The task is to find which of 14 zinc-doped crystals that contain antimony has a change in volume per atom of -1.438 %, give or take 0.100 %. Each candidate is calculated in turn with PBE, using the unnamed plane-wave code. The table below gives the distance to the site's neighbours for each candidate, taken from earlier calculations.

```
candidate     crystal structure                      defect  mean distance to neighbours (Å)
Ga2SbAs                   P-4m2  Zn-doped, cell of 32 atoms                           2.5607
Ga3In2Sb5                    C2  Zn-doped, cell of 30 atoms                           2.6604
Sr3LiSbO6                  R-3c  Zn-doped, cell of 44 atoms                           2.2844
Al2InSb3                     Cm  Zn-doped, cell of 24 atoms                           2.6767
Al2Ga4InSb7                  Cm  Zn-doped, cell of 28 atoms                           2.6619
Ag6SnSb                    Pmm2  Zn-doped, cell of 32 atoms                           2.9428
InSb                       Cmcm  Zn-doped, cell of 24 atoms                           3.1177
AlBSb2                      R3m  Zn-doped, cell of 28 atoms                           2.6555
Al4Ga4Sb5As3                 Cm  Zn-doped, cell of 32 atoms                           2.5934
GaSb                zinc blende  Zn-doped, cell of 32 atoms                           2.6504
GaB2Sb2As                  P3m1  Zn-doped, cell of 24 atoms                           2.4831
GaInSbAs                   Pmm2  Zn-doped, cell of 32 atoms                           2.5938
Ga4B2SbP5                  P3m1  Zn-doped, cell of 48 atoms                           2.3074
Ga2In2Sb3As                 R3m  Zn-doped, cell of 32 atoms                           2.6422
```

Earlier results for zinc-doped crystals that contain antimony show that those with a larger distance to the site's neighbours mostly have a smaller change in volume per atom. This trend guides the choice among the candidates. We start with Zn-doped Ga2SbAs. Its change in volume per atom is -0.426 %. To bring the value down toward the target, we take Zn-doped Al2InSb3, with a larger distance to the site's neighbours of 2.6767 Å. Its result is -0.478 %. The last result lies above the target, which calls for a larger distance to the site's neighbours. The candidate Zn-doped Ag6SnSb, at 2.9428 Å, yields -1.494 %. The value now falls within the accepted range around the target, so this is the crystal the search was after.